The question is which share of Ge replaced by Si brings the volume per atom of ZrGe3O8 (P2/m) to 9.5 Å³, within 0.1 Å³. It is answered with PBEsol in VASP 6.6.1. The data set covers 0, 33.3, 66.7 and 100 % and no other settings.

The search begins at 0 %, with a result of 10.3 Å³. The first run used a setting at one end of the range. Its result was too high. Only settings on one side are left. The next run uses 33.3 % and gives 9.8 Å³.

By a straight line through the last two points, the target lies at about 53 %. Nearest setting: 66.7 %. Result: 9.4 Å³. That is within the tolerance. In total the search took three runs.